Candidates: 11 films with (10-10) faces. Target surface energy 1.583 J/m² ± 0.090 J/m². One calculation per candidate, PBE, Quantum ESPRESSO.

Mean nearest-neighbour distance for each candidate, from earlier calculations:

| candidate | crystal structure | film | mean nearest-neighbour distance (Å) |
|---|---|---|---|
| Ta2NbN3(10-10) | P-62m | 17.7 Å | 2.1925 |
| ZrHf(10-10) | R-3m | 3.7 Å | 2.9486 |
| ZrAlN2(10-10) | P-3m1 | 5.2 Å | 2.0328 |
| Pd6SiGe2(10-10) | P-62m | 5.8 Å | 2.4882 |
| Al2InN3(10-10) | P-3m1 | 10.5 Å | 1.9679 |
| Ru(10-10) | hcp | 7.1 Å | 2.6229 |
| LiAg(10-10) | NiAs type | 10.2 Å | 2.7260 |
| Pd2Si(10-10) | P-62m | 17.0 Å | 2.4525 |
| La3ScIn2(10-10) | P-3m1 | 14.4 Å | 3.2630 |
| NaHg2(10-10) | P6/mmm | 4.5 Å | 3.1704 |
| Al3Cu2(10-10) | P-3m1 | 3.6 Å | 2.5044 |

Earlier results for films with (10-10) faces show that a larger mean nearest-neighbour distance mostly goes with a lower surface energy. This guides the choice of candidates here.

Ta2NbN3(10-10) first. Result 3.111 J/m². Above target, so larger mean nearest-neighbour distance next: ZrHf(10-10), mean nearest-neighbour distance 2.9486 Å, gives 1.615 J/m². Accepted as the crystal looked for. Total: two runs.